**Adjustment of share of Se replaced by S to reach a set band gap for Ga2TeSe (single layer)**

Calculations with r2SCAN in GPAW were used to find at which share of Se replaced by S the band gap of Ga2TeSe (single layer) came to 1.486 eV, within 0.020 eV. The crystal structures had been relaxed beforehand with PBEsol. Only the settings 0, 33.3, 66.7 and 100 % were open to calculation.

The run at 100 % came first and gave 1.353 eV. The first run, at an extreme setting, had fallen short of the target. With only one direction open, 66.7 % came next. Its result was 1.496 eV. The target of 1.486 eV was thereby met within the tolerance, and the search ended after two runs.